The aim is to find the biaxial strain in the (110) plane at which the strain normal to the plane of Mn2Al (I4/mmm) reaches -0.618 %, within 0.070 %. This is determined by calculations with HSE06 in the unnamed plane-wave code. The setting can take only the values -1, -0.5, +0.5 and +1 %, and no others are available for calculation.

At -0.5 %, the first run yields 0.534 %. At this stage the result was too high. It is known that a crystal that is stretched in a plane usually gets thinner across it. Accordingly, the search moved to +0.5 %, where the calculated value was -0.416 %. The direction was correct, though the step was too small. At +1 %, further along, the result is -0.744 %. For +1 % the result was -0.744 %, the closest obtained to the target of -0.618 %. It nevertheless lies outside the tolerance, as does the result for the other neighbouring setting, and no setting between +0.5 % and +1 % is available. Linear interpolation between them gives about +0.81 %.